Mg2C3 (Pnnm): finding the pressure that gives a chosen band gap

This section determines the pressure at which Mg2C3 (Pnnm) attains a band gap of 1.531 eV, with a tolerance of 0.008 eV. All runs use PBEsol in VASP. Calculations can be run only at the settings 0, 3, 6 and 12 GPa.

Starting at 0 GPa, we obtain 1.565 eV. With the first run at the edge of the range and its value too high, one side of the range is closed. The next run is at 6 GPa. Its value is 1.495 eV.

The last two runs define a straight line. It meets the target at roughly 2.9 GPa, so the next run is at 3 GPa. The value is 1.534 eV. This meets the target of 1.531 eV within the tolerance. The search stops after three runs.